Solution: choosing one of the crystals of three elements by its band gap

The task is to pick from 9 crystals of three elements one whose band gap is 3.2 eV, to within 0.2 eV. I run HSE06@PBE calculations in GPAW for one candidate after another. I did not relax the structures again, as this had been done beforehand with r2SCAN. For every candidate the mean atomic mass is known beforehand:

```
candidate   structure  mean atomic mass (u)
GaAgO2           R-3m                  52.4
K2PtCl6         Fm-3m                  54.0
Zr3HfO8        P4/mmm                  48.3
RbCdBr3        P6_3mc                  87.5
Ga4As3F3           Cm                  56.1
Cd2SeS     I2_12_12_1                  84.0
RbGeI3            R3m                 107.8
Li2BrCl          R-3m                  32.3
Ag2CO3           C2/m                  46.0
```

In earlier results for crystals of three elements, the band gap is mostly smaller when the mean atomic mass is higher. This tells me which candidate to try. I start with Ga4As3F3, whose band gap comes out as 1.6 eV. Too low. I move to a lower mean atomic mass and choose Li2BrCl (32.3 u), which gives 6.3 eV. I draw a straight line through the last two results. It meets the target at a mean atomic mass near 48.0 u, so I take Zr3HfO8, with 48.3 u, and get 5.4 eV. Too high. I move to a higher mean atomic mass and choose K2PtCl6 (54.0 u), which gives 3.1 eV. The result is within the tolerance, so this is the crystal I wanted.